### Screening of crystals that contain selenium by band gap

This section describes a search among 10 crystals that contain selenium for a band gap of 2.410 eV, with a tolerance of 0.090 eV. Calculations are performed with SOGGA in VASP 6.6.1, one candidate at a time. The following table lists the mean nearest-neighbour distance of every candidate, as known from earlier calculations.

```
candidate      structure  mean nearest-neighbour distance (Å)
CaMgGaAgSe4          I-4                                2.507
AlWSeS3             Amm2                                2.338
NaGaSe2            I-42d                                2.520
Zn3HgSeS3            R3m                                2.364
CdCu2SnSe4         I-42m                                2.440
MgZn3SeS3            R3m                                2.352
BeSe         zinc blende                                2.217
MnSe           NiAs type                                2.568
Zn3BeSeS3            R3m                                2.209
MgZn2SeS2          I-4m2                                2.366
```

Among crystals that contain selenium, earlier results show that the band gap is mostly smaller where the mean nearest-neighbour distance is larger. The candidates are chosen with this in mind. The search starts with Zn3HgSeS3, which gives 1.020 eV. The last result falls short of the target. A candidate with a smaller mean nearest-neighbour distance is therefore calculated: BeSe (2.217 Å), which yields 2.348 eV. This crystal is therefore accepted as the one looked for, and the search is concluded.